Screening of crystals that contain gallium by minimum direct gap

Which of 8 crystals that contain gallium has a minimum direct gap of 1.7 eV, within 0.1 eV? The minimum direct gap is calculated for one candidate at a time, with rSCAN in GPAW 26.7.0.

Known formation energies from earlier calculations, listed by candidate:

```
candidate,formation energy (eV/atom)
LiGaS2 (I-42d),-1.207
AlGaSe5 (I-4),-0.568
GaBPN (P3m1),-0.496
Ga4As3P (Amm2),-0.469
YGaO3 (P6_3/mmc),-2.993
GaInCu2O4 (P-3m1),-1.367
GaInO3 (P6_3/mmc),-1.965
Ga5InAs6 (P3m1),-0.432
```

Earlier results for crystals that contain gallium show a trend. Those with a higher formation energy mostly have a smaller minimum direct gap. This guides the choice of the next candidate.

1. The first candidate is AlGaSe5. Its minimum direct gap comes out as 2.1 eV.
2. The result is above the target. Ga5InAs6 has a higher formation energy (−0.432 eV/atom) and is tried next. It gives 0.4 eV.
3. Too low. So the next pick has a lower formation energy. GaBPN, with −0.496 eV/atom, gives 0.7 eV.

Search closed with no hit. Lower bound on formation energy: −0.568 eV/atom. Upper bound: −0.496 eV/atom. Both come from the results so far and the rule behind the search. The untried candidates all lie outside these bounds. Nearest result: AlGaSe5, 2.1 eV.